To find the share of Gd replaced by La at which the volume per atom of GdPtBi (half-Heusler) comes to 27.9 Å³ within 0.1 Å³, we ran r2SCAN calculations in the unnamed code. Runs were only possible at 0, 25, 50, 75 and 100 %.

The first run, at 0 %, gave 25.6 Å³. After the first run at the end of the range gave too low a value, the only settings left were on one side of it. We ran 50 % next. The result was 26.7 Å³.

This moved toward the target without reaching it, so we continued to 75 %. The result was 27.3 Å³. A linear estimate from the last two runs gave about 100 %. At 100 %, the nearest available setting, the result was 27.8 Å³. With that, the target was met and the search was closed.